Here is the search for a bulk modulus of 120.2 GPa, within 5.0 GPa, among 15 crystals of space group R3m. Each candidate was calculated in turn with PET-MAD-S 1.6 in UPET 0.3.1.

From calculations done before, the volume per atom of each candidate is as follows:

| candidate | volume per atom (Å³) |
|---|---|
| Si4PbC5 | 11.85 |
| ZnAlAsS | 21.36 |
| Al4P3N | 17.83 |
| Ga4P3N | 17.91 |
| CoPtSeO | 13.63 |
| CoCuSeO | 13.94 |
| MgZn2BeS4 | 19.02 |
| CuPb4Se4S4 | 26.57 |
| Al3Ga4Sb3As4 | 25.49 |
| NbMoCN | 10.83 |
| Zn5TeSe2S2 | 22.56 |
| Si5Ge5Sn2C2 | 19.82 |
| Si5Ge2C3 | 13.86 |
| Al4SbAsP2 | 23.18 |
| In4Sb2PN | 27.13 |

Earlier results for crystals of space group R3m show that those with a larger volume per atom mostly have a lower bulk modulus, so I used that to guide the choice.

1. First up was NbMoCN, with a result of 275.4 GPa.
2. With the result too high, Al4SbAsP2 came next because of its larger volume per atom (23.18 Å³). It gave 67.8 GPa.
3. A linear estimate from the last two results gives a volume per atom of about 20.06 Å³. The nearest candidate still left was Si5Ge5Sn2C2 (19.82 Å³), which gave 83.6 GPa.
4. The last two results, joined by a straight line, point to a volume per atom of about 12.04 Å³. Among those left, Si4PbC5 is closest with 11.85 Å³. Its result was 176.8 GPa.
5. A straight line through the last two results puts the target at a volume per atom of about 16.69 Å³. Of the candidates left, Al4P3N comes nearest (17.83 Å³), and it gave 96.7 GPa.
6. The value was below the target. Going to a smaller volume per atom meant CoCuSeO, at 13.94 Å³, which gave 121.7 GPa.

Since this is within the tolerance, this crystal is the answer, found after six runs.